Finding the pressure that gives TiSi2GeO8 (P-1) a chosen lattice parameter a

The question here is which pressure brings the lattice parameter a of TiSi2GeO8 (P-1) to 4.281 Å, with a tolerance of 0.004 Å. The runs were done with PBEsol in VASP. Only the settings 0, 4, 8, 12 and 16 GPa are available for runs.

We start at 0 GPa and obtain 4.361 Å. So far the result is too high, and pressure usually shortens the lattice parameters. That points to 8 GPa as the next setting. It gives 4.315 Å. We are closer, but not there yet. Going further, to 12 GPa, gives 4.296 Å. From the last two runs, a linear estimate places the target at about 15.2 GPa. At 16 GPa, the nearest available setting, we obtain 4.281 Å. The result lies within the tolerance, and the search is done after four runs.